Finding a crystal of the right elastic constant C33 among crystals that contain silicon

The task is to find which of 9 crystals that contain silicon has an elastic constant C33 of 281 GPa, within 7 GPa. The elastic constant C33 is calculated for one candidate at a time, with MACE-MPA-0 in MACE. We begin from the volumes per atom obtained in earlier calculations, shown for each candidate in the table that follows.

| candidate | volume per atom (Å³) |
|---|---|
| RbLaSi2O6 (P4/mmm) | 10.53 |
| Si9Pb (I-4m2) | 22.17 |
| NbNiSi (P4_2/mmc) | 15.34 |
| Si3Sn (P3m1) | 23.96 |
| Si3C13 (P3m1) | 7.44 |
| Si7Ge3 (R3m) | 21.24 |
| CoNiSi2Sb2 (R3m) | 16.93 |
| ZnSiSe3 (R3c) | 21.33 |
| TiTa2SiC4 (P3m1) | 12.96 |

Among crystals that contain silicon, a larger volume per atom has mostly gone together with a lower elastic constant C33 in earlier results. This trend, which we apply only within crystals that contain silicon, guides our choice.

Beginning with Si3Sn, we find an elastic constant C33 of 149 GPa. Since the result is below the target, we turn to a crystal with a smaller volume per atom, namely NbNiSi (15.34 Å³). It gives 167 GPa. That is too low, so the next candidate should have a smaller volume per atom: RbLaSi2O6, with 10.53 Å³, which gives 278 GPa. We have therefore found the crystal in question and can stop here.